The goal is to find which of 14 crystals of three elements has an effective electron mass of 0.35 mₑ, within 0.01 mₑ. The effective electron mass is calculated with LDA in Quantum ESPRESSO 7.5, one candidate at a time. Earlier calculations provide the band gap of all candidates. These values are listed below.

```
candidate,structure,band gap (eV)
Ca4P2O,I4/mmm,1.02
Ga2CdTe4,I-4,0.97
Zn5Se2S3,R3m,1.42
KGe3P3,Pmc2_1,0.93
Ba2ClF3,Pn-3m,5.72
AlAgO2,R-3m,1.03
Pb4Se3S,Imm2,0.96
Mg4ZnO5,Immm,3.51
GaInS2,P-6m2,0.95
CaMg2Sb2,P-3m1,0.64
Mg4Te3Se,Cm,1.98
Sr3SnTe4,Pm-3m,0.60
Al3InN4,Pm-3m,1.85
ScBO3,R-3c,4.29
```

Among crystals of three elements, a larger band gap mostly goes with a larger effective electron mass. This is known from earlier results. It helps us choose the next candidate.

First, AlAgO2 is calculated. The result is 0.32 mₑ. This result is too low. So the next candidate should have a larger band gap. I chose Zn5Se2S3, with a band gap of 1.42 eV. It gives 0.14 mₑ. Against the rule of thumb, Zn5Se2S3 moved the result away from the target. This shows that the band gap is not all that counts. The search is not finished yet. Since the value is too low, the search moves to a larger band gap. The next candidate is Al3InN4, with 1.85 eV. It gives 0.36 mₑ. This crystal meets the target. No further candidates need to be checked.